A crystal with a set maximum gap near the Fermi level among point defects in crystals that contain copper

Target: a maximum gap near the Fermi level of 2.262 eV, within 0.070 eV. Candidates: 10 point defects in crystals that contain copper. Method: HSE06 in VASP, one candidate per run.

The table lists the change in volume per atom for each candidate, taken from earlier calculations.

```
candidate	crystal structure	defect	change in volume (%)
SrCuSeF	P4/nmm	12.5% Na	-0.16
SrCu2O2	I4_1/amd	25% Cd	15.91
CuCSN	R3m	Te-doped, cell of 32 atoms	4.27
GaCuTe2	I-42d	Zn-doped, cell of 40 atoms	1.55
AlCuO2	P6_3/mmc	Pd-doped, cell of 32 atoms	0.60
Cu2HgSiTe4	I-42m	Ge-doped, cell of 40 atoms	0.35
InCuSe2	I-42d	Pd-doped, cell of 32 atoms	-2.16
CuScO2	P6_3/mmc	P-doped, cell of 32 atoms	3.89
MgCu2GeTe4	I-42m	25% As	-6.43
InCuO2	R-3m	12.5% S	3.94
```

For point defects in crystals that contain copper, earlier results show change in volume per atom and maximum gap near the Fermi level mostly rising together. A larger change in volume per atom therefore points to a larger maximum gap near the Fermi level.

First calculated is MgCu2GeTe4 with 25% As: 0.711 eV. The value falls short of the target, which points to a larger change in volume per atom. P-doped CuScO2, with 3.89 %, gives 2.282 eV. This crystal fits the target, and no further candidates are needed.